Crystals of space group P3m1 screened for a given mean nearest-neighbour distance

The question was which of 10 crystals of space group P3m1 would give a mean nearest-neighbour distance of 2.636 Å, with a tolerance of 0.020 Å. Candidates were calculated one after the other with LDA in SIESTA. The known mean atomic mass of each candidate is given below.

| candidate | mean atomic mass (u) |
|---|---|
| InCuPd2 | 97.8 |
| HfSnSe2S2 | 86.5 |
| Hf3Ta3Ge2C4 | 106.0 |
| TaVCN | 64.5 |
| MgHgO2 | 64.2 |
| Cd5Hg3SeS7 | 91.7 |
| Ga2Tl2TeSe3 | 114.1 |
| GaInSbAs | 95.3 |
| HfSeS | 96.5 |
| Ni2Pd5Si2Ge2 | 77.4 |

For crystals of space group P3m1, earlier results had shown that the mean atomic mass and the mean nearest-neighbour distance mostly rose together, with a higher mean atomic mass giving a larger mean nearest-neighbour distance. We relied on this when choosing.

We started with HfSeS, which gave 2.553 Å. The value fell short of the target, so the search turned to a crystal with a higher mean atomic mass, Hf3Ta3Ge2C4 at 106.0 u. The result was 2.138 Å. With Hf3Ta3Ge2C4, the result moved away from the target although the rule of thumb suggested otherwise, so the mean atomic mass was not the only factor at work. The search continued. With the result too low, we chose Ga2Tl2TeSe3, whose mean atomic mass of 114.1 u was higher. Its calculation gave 2.616 Å. That result matched 2.636 Å within the tolerance, so the search stopped after three runs.